The question here concerns MgIn2O4 (spinel): what pressure brings its lattice parameter a to 8.92 Å, give or take 0.01 Å? Calculations with MACE-MPA-0, carried out in MACE 0.3.16, provide the answer. The settings available for the runs are limited to 0, 5, 10 and 15 GPa.

We begin at 0 GPa, where the calculation yields 9.03 Å.

The result up to this point is too high. It is known that pressure usually shortens the lattice parameters, so the setting has to be shifted accordingly, and with 10 GPa the calculation gives 8.83 Å.

The linear estimate based on the two most recent runs is about 5.5 GPa. Since 5 GPa is the nearest setting available, we calculate there and find 8.92 Å.

The result is close enough to the target value of 8.92 Å to fall within the tolerance, and the search is complete after three runs.